The task is to locate the pressure at which VMoSe2S2 (P-6m2) reaches a volume per atom of 16.98 Å³, with a tolerance of 0.06 Å³. Calculations were done with PBE+D3(BJ) in VASP. Only the following settings can be checked: 0, 1.5, 3 and 4.5 GPa.

Starting at 0 GPa yields 18.20 Å³. The value so far is too high. Since pressure lowers the volume per atom, the next run moves to 3 GPa, which gives 17.28 Å³.

Drawing a straight line through the last two results puts the target near 4.0 GPa. At 4.5 GPa, the nearest setting available, the result is 16.94 Å³. Since this is within tolerance, the search ends after three runs.